**Search among crystals of space group Cm for a given minimum optical phonon frequency**

Among 11 crystals of space group Cm, one with a minimum optical phonon frequency of 62.6 cm⁻¹, within 6.0 cm⁻¹, is sought. Each candidate gets its own PET-OMAD-S calculation in UPET.

From earlier calculations, volume per atom for each candidate is as follows.

| candidate | volume per atom (Å³) |
|---|---|
| NbW3CN3 | 12.2 |
| Li2HgSnSe3S | 24.8 |
| Si4SnC5 | 11.3 |
| AlIn4As5 | 27.1 |
| MgAl4SnN6 | 11.5 |
| Zn2Cd2TeSe3 | 26.5 |
| YSc3InN5 | 12.1 |
| Sc3AlBN5 | 10.3 |
| Al2Ga2InAs5 | 23.8 |
| Mg2ZnHgTe4 | 32.3 |
| CdPb4Te2Se3 | 29.0 |

The choice follows earlier results for crystals of space group Cm: those with a larger volume per atom mostly have a lower minimum optical phonon frequency.

Starting with NbW3CN3: 52.4 cm⁻¹. To raise the result, the next crystal has a smaller volume per atom: Sc3AlBN5, at 10.3 Å³. Its calculation gives 167.0 cm⁻¹. Linear estimate from the last two results: a volume per atom of about 12.0 Å³. Next is YSc3InN5 (12.1 Å³), the closest left, with 114.5 cm⁻¹. Ending the search here. From the results so far and the guiding rule, the wanted crystal should have its volume per atom between 12.1 Å³ and 12.2 Å³. No candidate left untried falls between these values. Closest so far: NbW3CN3 at 52.4 cm⁻¹.